Searching films that contain palladium for a chosen work function

To find a crystal with a work function of 4.49 eV, within 0.02 eV, among 8 films that contain palladium, we calculate the work function of the candidates one by one, with PBEsol in the unnamed code. Before choosing, we list the mean nearest-neighbour distance of each candidate, which earlier calculations have already provided.

```
candidate         crystal structure                     film  mean nearest-neighbour distance (Å)
Pd2Pt7(0001)                  P-31m                    6.8 Å                                2.754
Fe2Pd3Te5(11-20)                  –  10 Å, Fe at the surface                                2.591
NiPdGe2(010)                 P2_1/m                    5.3 Å                                2.339
Pd3Pt2Te5(11-20)                  –  10 Å, Pt at the surface                                2.685
YPd2Ge2(100)                 I4/mmm                    4.2 Å                                2.526
Ni2Pd3Te5(11-20)                  –  10 Å, Ni at the surface                                2.586
Ag3Pd(311)                        –  10 Å, Pd at the surface                                2.737
PdTe(11-20)               NiAs type                   12.5 Å                                2.707
```

Earlier results for films that contain palladium show that those with a larger mean nearest-neighbour distance mostly have a larger work function, and this guides the choice. The search begins with Ag3Pd(311), whose work function turns out to be 4.91 eV. That is too high, so we turn to a crystal with a smaller mean nearest-neighbour distance: Fe2Pd3Te5(11-20), whose mean nearest-neighbour distance is 2.591 Å. It gives 4.62 eV. A straight line through the last two results puts the target at a mean nearest-neighbour distance of about 2.526 Å. Of the remaining candidates, YPd2Ge2(100) comes nearest (2.526 Å), and it gives 4.50 eV. So this is the crystal in question, and no further candidates need to be checked.